Which of 9 crystals of space group Cm that contain sulfur has a maximum atomic spin moment of 2.2 μB, within 0.1 μB? We calculate the maximum atomic spin moment for one candidate at a time, with PBE in VASP. We already have the mean nearest-neighbour distance for all candidates from earlier calculations. They are listed below.

| candidate | mean nearest-neighbour distance (Å) |
|---|---|
| MnHgS2 | 2.4359 |
| Mn2TeS | 2.5177 |
| Ca2Ir2SO5 | 2.1417 |
| MnCoSO | 2.0069 |
| MgMnS2 | 2.5958 |
| MnZnCd2S4 | 2.4245 |
| MnFeSO | 2.0202 |
| MnCdS2 | 2.4366 |
| ZnFeSeS | 2.3518 |

Earlier results for crystals of space group Cm that contain sulfur show a pattern. Those with a larger mean nearest-neighbour distance mostly have a larger maximum atomic spin moment. We use this to choose the next candidate.

Our first choice is Mn2TeS. The calculated maximum atomic spin moment is 4.4 μB. This is too high. So we pick a crystal with a smaller mean nearest-neighbour distance: Ca2Ir2SO5, with 2.1417 Å. It gives 0.5 μB. The straight line through the last two results reaches the target at a mean nearest-neighbour distance of about 2.3056 Å, and ZnFeSeS (2.3518 Å) is closest among those left. It gives 3.1 μB. No crystal was found. The wanted mean nearest-neighbour distance lies between 2.1417 Å and 2.3518 Å, judging by the results and the rule that guided the search. The untried candidates all fall outside this range. The closest was ZnFeSeS, with 3.1 μB.